**Picking one of the crystals that contain germanium by its maximum atomic spin moment**

Among 13 crystals that contain germanium, we look for a maximum atomic spin moment of 4.34 μB. Anything within 0.20 μB will do. The maximum atomic spin moment comes from PBE+U calculations in VASP 6.6.1, done for one candidate after another.

Before we start, here is the volume per atom of each candidate, taken from earlier calculations.

```
candidate    structure  volume per atom (Å³)
Eu2GeP2           Ibam                  25.7
EuPd2Ge           Pnma                  20.1
Na2MnGeO4           Pc                  14.5
MgFe3Ge2O8        C2/m                  11.9
NiAg2Ge2O6        Fdd2                  14.7
CrGe2Sn7O20       C2/m                  11.7
CaEu2Al3Ge3   P6_3/mmc                  24.1
LaNiGe2O7         Cmme                  12.6
SrNiGe2O6         C2/c                  12.9
CaMn3Ge4O12       Im-3                  10.4
K2Mn3Ge5O14        P-1                  14.7
K2Fe4GeO9           C2                  16.3
CsFeGeO4          P6_3                  18.9
```

For crystals that contain germanium, past results show a trend. When the volume per atom is larger, the maximum atomic spin moment is mostly larger as well. We let this guide the search.

First up: MgFe3Ge2O8. We get a maximum atomic spin moment of 3.74 μB.

With the result below the target, the search moved to SrNiGe2O6, whose volume per atom is larger at 12.9 Å³, and obtained 1.81 μB.

With SrNiGe2O6, we got further from the target, not closer. The rule of thumb failed here. Other factors matter besides the volume per atom. The search continues. To bring the value up, the next candidate has a larger volume per atom: CsFeGeO4 (18.9 Å³). The result is 4.23 μB.

That is our crystal. In total we made three runs.